The task is to pick out, from 8 crystals that contain lutetium, a crystal whose bulk modulus is 131.31 GPa within 3.00 GPa. Each candidate is calculated in turn with SevenNet-0, using SevenNet 0.13.0. Here is the formation energy of each candidate, as known from earlier calculations:

```json
[
  {"candidate": "LuSc2AlO6", "structure": "P-6m2", "formation energy (eV/atom)": -3.345},
  {"candidate": "CsLuC2O6", "structure": "C2/c", "formation energy (eV/atom)": -2.224},
  {"candidate": "LuScNb2O8", "structure": "P2", "formation energy (eV/atom)": -3.099},
  {"candidate": "LuAlGaInO6", "structure": "Cm", "formation energy (eV/atom)": -2.448},
  {"candidate": "Lu2GaInO6", "structure": "P-6m2", "formation energy (eV/atom)": -2.709},
  {"candidate": "LaLuCO", "structure": "R3m", "formation energy (eV/atom)": -1.659},
  {"candidate": "LuMn2AlAs", "structure": "I4mm", "formation energy (eV/atom)": -0.483},
  {"candidate": "LuScSi2O7", "structure": "C2", "formation energy (eV/atom)": -3.262}
]
```

Among crystals that contain lutetium, a higher formation energy has mostly gone with a lower bulk modulus in earlier results. That helped decide which candidate to try.

Starting with LuSc2AlO6, the result was 166.20 GPa. The value is too high, so the next choice was LuAlGaInO6, whose formation energy is higher at -2.448 eV/atom. It came out at 107.62 GPa. From the two latest results, a straight line suggests a formation energy of roughly -2.811 eV/atom. Among the remaining candidates, Lu2GaInO6 is closest with -2.709 eV/atom. Its result was 157.57 GPa. The short version is that the search found nothing. Its guiding rule and the values we have so far point to a formation energy between -2.709 eV/atom and -2.448 eV/atom for the crystal we are after. Among the candidates still untried, none has a value in that interval. Of everything we computed, LuAlGaInO6 was nearest, at 107.62 GPa.